### Finding a crystal with a chosen volume per atom among crystals of three elements

Among 9 crystals of three elements, we search for one with a volume per atom of 34.6 Å³ within 0.5 Å³, calculating each candidate separately with PBE in VASP.

Below, the table lists the mean atomic mass of each candidate, which is already known.

\begin{tabular}{lr}
\hline
candidate & mean atomic mass (u) \\
\hline
SrTlW (P4/mmm) & 159 \\
HfBeTe (P-6m2) & 105 \\
LiMg6Mo (R-3) & 31 \\
K3TaH6 (Fm-3m) & 30 \\
La2LuN3 (P4/mmm) & 82 \\
Li2NbO6 (P-3m1) & 23 \\
Zn2SnN2 (Immm) & 55 \\
HfPdSe2 (P-4m2) & 111 \\
CaLi2O2 (P-3m1) & 17 \\
\hline
\end{tabular}

For crystals of three elements, earlier results show that a higher mean atomic mass mostly goes with a larger volume per atom, and the choice of candidates followed this trend. The first candidate is HfPdSe2, and its volume per atom comes out as 25.5 Å³. The result is below the target, so we choose a crystal with a higher mean atomic mass, namely SrTlW (159 u). It gives 34.5 Å³. The search stopped here, since this crystal gives the required value within the tolerance.